This search looks among 12 films with (110) faces for one with a density of states near the Fermi level of 0.78 states/eV per atom, within 0.03 states/eV per atom. Candidates are calculated one by one with PBE in CP2K 2026.2.

Earlier calculations report the mean nearest-neighbour distance for all candidates. The values are collected in the following table.

```
candidate,crystal structure,film,mean nearest-neighbour distance (Å)
Sc2ZnPt(110),Heusler,9.3 Å,2.7408
ZrTiN2(110),P4/mmm,8.9 Å,2.1322
TiMo(110),–,"9 Å, Ti at the surface",2.6978
TaNbMo2(110),Heusler,6.8 Å,2.7577
V2N(110),I4_1/amd,7.0 Å,1.9198
TiSi(110),rock salt,9.0 Å,2.5086
TaNbC2(110),P4/mmm,6.7 Å,2.1612
AgMo(110),–,"9 Å, Ag at the surface",2.6819
WGe2(110),I4/mmm,9.4 Å,2.5968
NiPtSi2(110),P4mm,9.2 Å,2.3666
WSiGe(110),–,"9 Å, Ge at the surface",2.5600
TiTaRu2(110),P4/mmm,4.4 Å,2.5643
```

Among films with (110) faces, a larger mean nearest-neighbour distance mostly goes with a higher density of states near the Fermi level. This follows from earlier results and guides the search.

1. For TiSi(110), the first candidate, the calculated density of states near the Fermi level is 0.70 states/eV per atom.
2. This is under the target. Next is TiTaRu2(110), with a larger mean nearest-neighbour distance of 2.5643 Å. The result is 0.77 states/eV per atom.

The result is close enough to the target of 0.78 states/eV per atom. This crystal is the answer, found after two runs.